**Finding the share of Si replaced by Ti that gives HfSiC2 (P3m1) its wanted mean nearest-neighbour distance**

The task: find the share of Si replaced by Ti that gives HfSiC2 (P3m1) a mean nearest-neighbour distance of 2.0264 Å, within 0.0100 Å. We use LDA in Quantum ESPRESSO 7.5. Only the settings 0, 33.3, 66.7 and 100 % are available for a run, and the search stays within them.

The first run, at 33.3 %, gives 1.9589 Å. This is too low, and a single run does not show which way to go. A second run at 66.7 % gives 2.0307 Å. This meets the target of 2.0264 Å within the tolerance, after two runs in total.